The target is a shear modulus of 27.7 GPa, with a tolerance of 2.0 GPa, and the candidates are 10 crystals of space group P4/nmm. Their shear modulus is calculated individually with PET-OMat-S in UPET 0.3.1.

Values of the mean nearest-neighbour distance are available for every candidate from prior calculations. They are given in the table.

| candidate | mean nearest-neighbour distance (Å) |
|---|---|
| YMgBiSb | 3.111 |
| NaEuInHg | 3.310 |
| TaRh | 2.634 |
| ZrAg | 2.923 |
| CoCu4Ag2Rh | 2.622 |
| TiMn2Co4Sb | 2.557 |
| FeCoPtMo | 2.629 |
| TaPt | 2.712 |
| ThBiTe | 3.261 |
| MnFeSb | 2.559 |

The selection relies on a trend found earlier for crystals of space group P4/nmm: a larger mean nearest-neighbour distance mostly accompanies a lower shear modulus.

1. The first calculation, for MnFeSb, yields a shear modulus of 35.4 GPa.
2. Being above the target, the result points to a crystal with a larger mean nearest-neighbour distance. For TaRh, with 2.634 Å, the calculation gives 57.1 GPa.
3. The rule of thumb fails for TaRh, whose result moved away from the target. Factors other than the mean nearest-neighbour distance evidently contribute, and further candidates are examined. Since the value is too high, the search moves to a larger mean nearest-neighbour distance and takes ZrAg (2.923 Å), which yields 45.1 GPa.
4. The value lies above the target. Choosing a larger mean nearest-neighbour distance, the next candidate is ThBiTe at 3.261 Å, giving 27.4 GPa.

The crystal sought has thereby been found, after four runs in total.